### Progress report: searching crystals that contain potassium for a given longitudinal speed of sound

The question is which of 10 crystals that contain potassium has a longitudinal speed of sound of 4.303 km/s, within 0.090 km/s. I answer it by calculating the candidates one after another with PBE in VASP.

Before choosing, I collected the volume per atom of each candidate from earlier calculations, as shown in the following table.

```
candidate,structure,volume per atom (Å³)
KCl,CsCl type,28.21
K2Na2PBr,P4mm,31.68
KMnF3,cubic perovskite,15.34
KNaGeF6,F-43m,15.82
K2LiAlF6,Fm-3m,12.68
K2NaYF6,Fm-3m,17.53
Rb2K2Se3S3,Cm,32.49
K3TlCl4,Pm-3m,33.07
KBiO2,R-3m,18.01
KNbO3,R3m,13.41
```

Earlier results for crystals that contain potassium indicate that the longitudinal speed of sound tends to be lower when the volume per atom is larger, so I chose candidates with this in mind. First I calculated K2NaYF6, and the longitudinal speed of sound is 4.561 km/s. The value is above the target. I therefore chose KBiO2, with its larger volume per atom of 18.01 Å³, and got 4.256 km/s. This is the crystal I was looking for, so the search ends after two runs.